With LDA (VWN) in FLEUR, 15 crystals of three elements are calculated one at a time until a minimum direct gap within 0.200 eV of 4.458 eV is found. Geometries were taken from a prior relaxation with r2SCAN. The candidates with their known mean atomic mass are as follows.

| candidate | mean atomic mass (u) |
|---|---|
| Li5Cl2F3 (R-3m) | 16.26 |
| MgZnO2 (Pmmn) | 30.42 |
| YIn2N3 (C2/c) | 60.09 |
| KCdP (P4/nmm) | 60.83 |
| Pb5Se4S (Immm) | 138.39 |
| Ga2CdSe4 (I-4) | 81.11 |
| Al3InO6 (R-3) | 29.18 |
| Al3GaO6 (R-3) | 24.67 |
| Ca3SeO2 (P-3m1) | 38.53 |
| Cs3SbBr6 (Fm-3m) | 99.99 |
| CuRhO2 (R-3m) | 49.61 |
| CdPbSe2 (P3m1) | 119.39 |
| Na3SbS4 (I-43m) | 39.87 |
| HfSiC2 (R3m) | 57.65 |
| GaAlN2 (P3m1) | 31.18 |

For crystals of three elements, previous results show that the minimum direct gap is mostly smaller where the mean atomic mass is higher. The next candidate is chosen with this in mind. Candidate 1: HfSiC2. Result: 1.198 eV. This is too low, so a crystal with a lower mean atomic mass is taken next: Li5Cl2F3, with 16.26 u. It gives 4.390 eV. The result matches the target of 4.458 eV, so this crystal is the one looked for, found after two runs.